This search targets a minimum optical phonon frequency of 71.6 cm⁻¹ (within 0.8 cm⁻¹) for Bi2BrClO2 (single layer) by varying the biaxial strain in its plane. All runs use PBEsol in Quantum ESPRESSO 7.5. I could only run calculations at -2, -1, 0, +1 and +2 %, so the answer is restricted to these settings.

I begin at +2 %, where I find 52.5 cm⁻¹. I began at an extreme of the setting range and obtained a value below the target. That left settings on one side only, and I continued with 0 %, which yielded 67.7 cm⁻¹.

The change was in the right direction yet too small. I move further, to −2 %, and obtain 73.4 cm⁻¹. Following a straight line through the last two runs, the target should lie near −1.4 %. The nearest available setting, −1 %, gives 71.4 cm⁻¹. The result agrees with 71.6 cm⁻¹ within the tolerance, which concluded the search. In total I made four runs.